**Picking a crystal by its electron affinity: a look at films that contain aluminium**

Out of 12 films that contain aluminium, which one comes to an electron affinity of 3.76 eV, within 0.05 eV? We check the candidates one after another with HSE06 in VASP. For the geometry, an earlier relaxation with LDA was used. The table below collects the band gap of each candidate, taken from earlier calculations.

```
candidate,crystal structure,film,band gap (eV)
Al2BiAs(11-20),R3m,8.4 Å,1.2
ScAlN2(110),P4/mmm,10.7 Å,2.5
AlGaPN(11-20),P3m1,8.6 Å,2.1
AlBAs2(11-20),R3m,12.8 Å,0.8
AlAs(10-10),wurtzite,6.9 Å,2.3
AlB3As2P2(11-20),R3m,8.5 Å,1.1
AlP(110),zinc blende,9.6 Å,1.7
Al2PN(11-20),P3m1,6.9 Å,2.5
GaAlAs2(11-20),R3m,8.0 Å,1.7
AlSb(110),zinc blende,6.5 Å,0.3
AlInAsP(11-20),R3m,8.1 Å,1.9
Al3BAs4(11-20),R3m,9.6 Å,1.2
```

Among films that contain aluminium, a larger band gap has mostly gone together with a smaller electron affinity in earlier results. That helps decide which candidate to try.

The search begins with AlP(110), giving 4.54 eV. The result is above the target, so we turn to a crystal with a larger band gap, namely AlAs(10-10) (2.3 eV), which gives 3.58 eV. The last two results, joined by a straight line, reach the target at a band gap of about 2.2 eV. Among the remaining crystals, AlGaPN(11-20) is nearest with 2.1 eV, giving 3.23 eV. AlGaPN(11-20) breaks the rule of thumb. Its result lies further from the target, which shows that the band gap alone does not decide the outcome. Since the value falls short, we look for a smaller band gap and choose AlInAsP(11-20), with 1.9 eV. Its result is 3.79 eV. That matches the target of 3.76 eV, so this crystal is the one the search was after.